MgO (rock salt): setting the lattice thermal conductivity at 300 K by pressure

The question is which pressure brings the lattice thermal conductivity at 300 K of MgO (rock salt) to 67.51 W/(m K), within 0.70 W/(m K). Calculations with PBEsol in Quantum ESPRESSO 7.5 answer it. The set of possible settings is limited to 0, 1.5, 3 and 4.5 GPa.

First setting: 0 GPa. Result: 54.09 W/(m K).

The first setting lay at the edge of the range. The resulting value was too low. The search could only continue in one direction. It continued with 1.5 GPa. The value there is 58.65 W/(m K).

A straight line through the last two results points to roughly 4.4 GPa. The next run uses 4.5 GPa, the nearest setting. It yields 67.69 W/(m K).

This is close enough to 67.51 W/(m K). The search is complete.

All runs appear below in the order in which they were made.

| pressure (GPa) | lattice thermal conductivity at 300 K (W/(m K)) |
|---|---|
| 0 | 54.09 |
| 1.5 | 58.65 |
| 4.5 | 67.69 |